**Setting the pressure to hit a target lattice parameter c for WMoO6 (P4/mmm)**

The lattice parameter c of WMoO6 (P4/mmm) should come to 7.44 Å, within 0.01 Å. I searched for the pressure that does this, using AM05+U in VASP. Keep in mind that the settings are limited to 0, 4, 8 and 16 GPa.

The first run, at 0 GPa, gave 7.59 Å.

So far the value is too high. Since pressure usually shortens the lattice parameters, the next setting should be 4 GPa. It gives 7.55 Å.

A straight line through the last two runs reaches the target at about 15.0 GPa. The nearest available setting is 16 GPa. It gave 7.44 Å.

This lies within the tolerance of the target. The search took three runs.